I sought the shear strain between [001] and [110] at which the mean nearest-neighbour distance of MgSe (zinc blende) reaches 2.5761 Å within 0.0007 Å, using HSE06 calculations in the unnamed plane-wave code. Calculations can be carried out only at the following settings: 0, +1.12, +2.25 and +3.38 %.

I started the search at +1.12 %, which gave 2.5745 Å. With the result below the target and no direction yet known, I tried +3.38 % next, which gave 2.5681 Å. The last step moved the wrong way, so I next tried 0 %, on the other side, which gave 2.5780 Å. No available setting reached the target. The neighbouring settings 0 % and +1.12 % gave results on either side of 2.5761 Å, but neither fell within the tolerance. The closer of the two was +1.12 %, with 2.5745 Å, and a linear interpolation between them places the target at about +0.6 %.

For reference, I give every run in the following table, in the order in which it was performed.

| strain (%) | mean nearest-neighbour distance (Å) |
|---|---|
| 1.12 | 2.5745 |
| 3.38 | 2.5681 |
| 0 | 2.5780 |